## A search among crystals of space group Pa-3 for a target transverse speed of sound

The aim is to identify which of 8 crystals of space group Pa-3 has a transverse speed of sound of 4.499 km/s, to within 0.100 km/s. The transverse speed of sound is calculated with PBE in the unnamed plane-wave code, one candidate at a time. Previous calculations have established the mean nearest-neighbour distance of each candidate. The table below presents these values.

| candidate | mean nearest-neighbour distance (Å) |
|---|---|
| PtTe2 | 2.754 |
| OsS2 | 2.308 |
| PdSe2 | 2.499 |
| RuTe2 | 2.675 |
| MnTe2 | 2.754 |
| FeS2 | 2.216 |
| MoTe2 | 2.793 |
| RuS2 | 2.267 |

For crystals of space group Pa-3, previous results suggest that the mean nearest-neighbour distance and the transverse speed of sound tend to move in opposite directions: those with a larger mean nearest-neighbour distance mostly have a lower transverse speed of sound. This serves as a guide in the present search.

The first candidate is PtTe2, with a transverse speed of sound of 1.734 km/s.

To raise the result, a candidate with a smaller mean nearest-neighbour distance is selected, namely RuS2 (2.267 Å). It yields 4.481 km/s.

The deviation from the target lies within the tolerance. This crystal is accordingly the one sought, found after two runs.